Which of the crystals of space group P4/mmm has the wanted net spin moment per atom

We searched 13 crystals of space group P4/mmm for one with a net spin moment per atom of 1.755 μB, within 0.070 μB, computing the net spin moment per atom of each candidate in turn with optB88-vdW in VASP. We took structures that had already been relaxed with PBEsol. The table below lists the density of states near the Fermi level of each candidate, as known from earlier calculations.

| candidate | DOS within 0.2 eV of the Fermi level (states/eV per atom) |
|---|---|
| MnFe3 | 1.0 |
| CoNi6Cu | 1.2 |
| MnFeNi4Pd2 | 0.7 |
| YTiAl2O6 | 0.2 |
| MnFe3Co2 | 1.1 |
| FeNi | 0.6 |
| Fe6AuPt | 1.0 |
| V2MnFe | 1.0 |
| Fe6AgPt | 1.1 |
| Fe3Co2Pt | 0.8 |
| MnAl2Co | 0.6 |
| Fe3Co2Ni | 1.1 |
| Fe3Co2Pd | 0.7 |

For crystals of space group P4/mmm, earlier results show a larger net spin moment per atom mostly where the density of states near the Fermi level is higher, so this trend guides the search.

The search began with Fe3Co2Ni, with a result of 2.005 μB. Too high, so a lower density of states near the Fermi level was needed next. MnFe3, with a density of states near the Fermi level of 1.0 states/eV per atom, yields 1.773 μB. The target, 1.755 μB, is thus matched within the tolerance, and the search ends with this crystal after two runs.